## GeSiC2 (R3m): biaxial strain in the (11-20) plane required for a target in-plane stress

The question is at which biaxial strain in the (11-20) plane the in-plane stress of GeSiC2 (R3m) reaches -2.612 GPa, within 0.500 GPa. Calculations with optB88-vdW in CP2K 2026.2 answer it. Runs could be performed at -1, -0.5, +0.5 and +1 % and at no other settings.

At -1 %, the first run yields -5.029 GPa. It is known that more stretching needs more tensile stress. As the current value is too low, the next run uses +0.5 % and gives 2.352 GPa. A straight line through the last two runs reaches the target at about -0.51 %. The nearest available setting, -0.5 %, gives -2.482 GPa. The search thus ends after three runs, the target of -2.612 GPa being met within the tolerance.